A maximum gap near the Fermi level of 1.7 eV, to within 0.1 eV, is sought among 15 nitrogen-doped crystals. Each candidate in turn is calculated with PBEsol in VASP 6.6.1. The following table lists the change in volume per atom of the candidates, drawn from calculations carried out earlier.

| candidate | crystal structure | defect | change in volume (%) |
|---|---|---|---|
| Ba3ZrTi2O9 | Cmm2 | N-doped, cell of 30 atoms | 0.84 |
| MgSiO3 | C2/m | N-doped, cell of 30 atoms | 0.70 |
| Ca6PtO8 | Fm-3m | N-doped, cell of 60 atoms | 0.49 |
| Si7SnC8 | Cm | N-doped, cell of 32 atoms | -0.46 |
| SiO2 | C2 | N-doped, cell of 36 atoms | 0.72 |
| RuS2 | Pa-3 | N-doped, cell of 24 atoms | -2.22 |
| Al4C3 | R-3m | N-doped, +1.5% biaxial strain in the (0001) plane, cell of 28 atoms | -1.03 |
| SnC | P6_3mc | N-doped, cell of 32 atoms | 0.33 |
| Al3GaO6 | R3 | N-doped, cell of 40 atoms | 0.63 |
| Si3SnO8 | Cmmm | N-doped, cell of 48 atoms | 0.36 |
| MgZn5O6 | P3m1 | N-doped, cell of 36 atoms | -0.11 |
| SiC | P6_3mc | N-doped, −1.6% biaxial strain in the (0001) plane, cell of 32 atoms | -0.32 |
| ScZnGaO4 | R3m | N-doped, cell of 28 atoms | 0.51 |
| NiO | R-3m | N-doped, cell of 28 atoms | -0.69 |
| CoSbS | P2_13 | N-doped, cell of 24 atoms | -2.43 |

Previous work on nitrogen-doped crystals shows that a larger change in volume per atom usually goes with a larger maximum gap near the Fermi level. Within nitrogen-doped crystals, this serves as a guide when choosing which candidate to calculate.

First, N-doped Si7SnC8 is calculated, giving a maximum gap near the Fermi level of 0.9 eV. This is too low, so the next candidate has a larger change in volume per atom: N-doped SnC, with 0.33 %. It gives 0.3 eV. With N-doped SnC the result moves the wrong way, so the change in volume per atom is only a rough guide. The search continues from here. Since the result falls short of the target, N-doped SiO2 is chosen next for its larger change in volume per atom of 0.72 %. Its value is 4.2 eV. On a straight line through the two latest results, the target corresponds to a change in volume per atom of about 0.47 %. Among the remaining candidates N-doped Ca6PtO8 is nearest, with 0.49 %. Its value is 1.7 eV. This crystal matches the target within the tolerance and is the one sought.